Our task is to find the pressure that brings the volume per atom of CsPbCl3 (cubic perovskite) to 29.56 Å³, within 0.30 Å³. Each trial is a calculation with LDA, run in the unnamed code. Not every setting can be computed. The runs are limited to 0, 0.3, 5 and 10 GPa.

At 0.3 GPa, the starting point, the value comes out as 33.32 Å³.

Here the result is too high. Since pressure lowers the volume per atom, we can tell where to look rather than guess. The next run uses 5 GPa, and it yields 29.67 Å³. This meets the target of 29.56 Å³ within the tolerance. The search took two runs.